Using VASP 6.6.1 at the PBEsol level, I search for the biaxial strain in the (001) plane that brings the density of Ti2AlCu (Pmmm) to 5.347 g/cm³, with a tolerance of 0.010 g/cm³. For this question I was limited to -1.5, 0, +1.5 and +3 %.

At 0 %, the first calculation yields 5.262 g/cm³. At this point my result was too low. It is known that stretching a crystal usually lowers its density, so the next setting I chose was −1.5 %, and it yielded 5.348 g/cm³. This is close enough to 5.347 g/cm³ to meet the tolerance, and I stopped there. Interpolated between the runs, the exact value of 5.347 g/cm³ lies at about −1.48 %.